The aim here is a lattice parameter a of 3.842 Å for CoNi2Si6 (Immm), accurate to 0.002 Å, and the setting to vary is the share of Si replaced by Ge. All runs use PET-OMat-S in UPET. The calculations are limited to a fixed set of settings, namely 0, 4.17, 8.33 and 16.67 %, and no values in between are available.

At 0 %, the starting point, the result is 3.806 Å. The first run used a setting at one end of the available range, and its value came out too low. Only settings on one side remain, so the next run uses 4.17 %. It gives 3.815 Å. Treating the last two runs as lying on a straight line, the target falls at about 16.7 %. At 16.67 %, the nearest available setting, we find 3.841 Å. The result is close enough to the target of 3.842 Å, and no further runs are needed.

Set out in sequence, the runs just described are as follows.

```
share replaced (%)	a (Å)
0	3.806
4.17	3.815
16.67	3.841
```